## Selecting from films with (100) faces by their maximum atomic spin moments

The search concerns 11 films with (100) faces, and the goal is a maximum atomic spin moment of 1.99 μB, within 0.03 μB. With PBE+rVV10L in VASP 6.6.1, the candidates are calculated one at a time. The structures used here are those obtained from a preceding relaxation with PBE.

Earlier calculations give the density of states near the Fermi level of each candidate, as listed in the following table.

| candidate | crystal structure | film | DOS within 0.2 eV of the Fermi level (states/eV per atom) |
|---|---|---|---|
| Fe2Co3Pt(100) | – | 8 Å, Pt at the surface | 1.067 |
| CoNi3PdPt(100) | – | 13 Å, Pd at the surface | 1.399 |
| Na2Mn3Al5Ge5(100) | – | 10 Å, Na at the surface | 0.492 |
| CoNi3Pt2(100) | – | 13 Å, Pt at the surface | 1.392 |
| Mn3Al5Fe2Ge5(100) | – | 10 Å, Fe at the surface | 0.537 |
| CrFeBP(100) | Pmn2_1 | 6.8 Å | 0.692 |
| MnAlGe(100) | – | 10 Å, Mn at the surface | 0.531 |
| AlCoNi3Pt(100) | – | 13 Å, Al at the surface | 1.145 |
| Mn3Cr2Al5Ge5(100) | – | 10 Å, Cr at the surface | 0.539 |
| CoNi3PtRu(100) | – | 13 Å, Ru at the surface | 1.411 |
| FeCo(100) | – | 8 Å, Fe at the surface | 1.077 |

Previous results for films with (100) faces indicate that a higher density of states near the Fermi level mostly comes with a smaller maximum atomic spin moment. Candidates are chosen with this in mind. We begin with Fe2Co3Pt(100), which gives 2.79 μB. Above the target as it is, this result calls for a crystal with a higher density of states near the Fermi level. The choice falls on CoNi3PtRu(100), with 1.411 states/eV per atom, which gives 1.97 μB. Since this falls within the tolerance, the search is complete and this crystal is the answer.